The aim is to find the biaxial strain in the (10-10) plane at which the volume per atom of LiAsF6 (R-3) reaches 12.89 Å³, within 0.03 Å³. Calculations with PBE in SIESTA 5.4.2 are used to answer this. Only the settings 0, +1, +2 and +3 % were available for the runs.

The first run, at 0 %, gives 12.35 Å³. At this point the result is too low. It is known that stretching a crystal usually gives it more volume. This points the search toward +2 %, where the value is 12.71 Å³. A straight line through the last two runs reaches the target at about +3.0 %. The nearest available setting is +3 %, which gives 12.89 Å³. The result lies within the tolerance, and the search is complete after three runs.

The runs discussed above are summarized below, listed in the sequence in which they were made.

| strain (%) | volume per atom (Å³) |
|---|---|
| 0 | 12.35 |
| 2 | 12.71 |
| 3 | 12.89 |